This part of the report searches for the thickness of a film with (110) faces that gives GaP (zinc blende) a band gap of 3.10 eV, within 0.05 eV, based on calculations with GLLB-SC in GPAW 26.7.0. Before these calculations, the structures of the crystals had been relaxed with a different method, PBEsol. Only the settings 3.9, 7.7, 11.6 and 15.4 Å were available for the runs.

The search begins at 11.6 Å, where the result is 2.04 eV. Because the value is too low and the direction is not yet known, the next run was made at 3.9 Å, and it gives 3.09 eV. As this falls within the allowed deviation from 3.10 eV, the search stopped here, having taken two runs in total.